## Picking one of the crystals that contain carbon by its density

Here we ask which of 11 crystals that contain carbon comes within 0.2 g/cm³ of a density of 6.0 g/cm³. Calculations with PBE in GPAW 26.7.0 are run for one candidate after another.

The table below lists the mean atomic mass of each candidate, which is already known.

| candidate | structure | mean atomic mass (u) |
|---|---|---|
| MoSi3C4 | P3m1 | 28.5 |
| TiNb3Al2C2 | P-3m1 | 50.6 |
| LaYRe4Si2C2 | Amm2 | 105.3 |
| HfVC | Pnma | 80.5 |
| ScC | rock salt | 28.5 |
| Ag6CS | P-6m2 | 86.4 |
| TaSi3C4 | Cm | 39.2 |
| Sc4CN3 | Pm-3m | 29.2 |
| PbC3 | P-4m2 | 60.8 |
| LiMgC12 | P6/mmm | 12.5 |
| HfNb2C3 | Immm | 66.7 |

Earlier results for crystals that contain carbon show that those with a higher mean atomic mass mostly have a higher density as well. We use this to guide the choice among the candidates.

The first candidate is HfVC, and its density comes out at 9.5 g/cm³.

We are too high, which points to a crystal with a lower mean atomic mass. With 39.2 u, TaSi3C4 fits, and it gives 6.0 g/cm³.

With that, this crystal meets the target of 6.0 g/cm³, and no further candidates need checking.